Finding the biaxial strain in the (010) plane that gives KLaSn2O6 (Amm2) a chosen band gap

At which biaxial strain in the (010) plane does the band gap of KLaSn2O6 (Amm2) come to 0.95 eV, within 0.03 eV? We answer this with PBEsol calculations in SIESTA 5.4.2. The crystal structures were relaxed beforehand with PBE. The available settings are -2, -1, 0, +1 and +2 %. No others can be used.

We start at 0 %. The result is 0.84 eV. This is too low. One run does not show which way to go. A second run at +2 % gives 0.58 eV. A linear estimate puts the target at about -0.8 %. The closest setting we can use is -1 %. This yields 0.96 eV. This is within the tolerance. The search ends.